# Picking one of the crystals that contain lanthanum by its volume per atom

The task is to find, among 12 crystals that contain lanthanum, a crystal whose volume per atom is 29.79 Å³ within 0.60 Å³. The calculations use PBEsol in VASP 6.6.1. They are done one candidate at a time.

The candidates and their known mean atomic mass:

| candidate | structure | mean atomic mass (u) |
|---|---|---|
| LaSe | rock salt | 108.94 |
| LaH3 | Fm-3m | 35.48 |
| LaTlSe2 | P4/nmm | 125.31 |
| LaF2 | P1 | 58.97 |
| LaAs | rock salt | 106.92 |
| La3Pb | Cu3Au type | 155.98 |
| LaMg | zinc blende | 81.61 |
| LaGe | Cmcm | 105.77 |
| LaTlO2 | I4_1/amd | 93.82 |
| La2In8Rh | P4/mmm | 118.12 |
| LaO | CsCl type | 77.45 |
| La2O3 | P6/mmm | 65.16 |

The trend holds within crystals that contain lanthanum. Earlier results link a higher mean atomic mass to a larger volume per atom in most cases. So the mean atomic mass guides the choice. First candidate: LaH3, with a volume per atom of 10.38 Å³. We are below the target. We pick a crystal with a higher mean atomic mass. That is LaGe, with 105.77 u, and it gives 26.00 Å³. Drawing a straight line through the last two results gives about 122.82 u for the mean atomic mass. Of those left, LaTlSe2 (125.31 u) is nearest: 29.67 Å³. This crystal is the one sought. The search took three runs.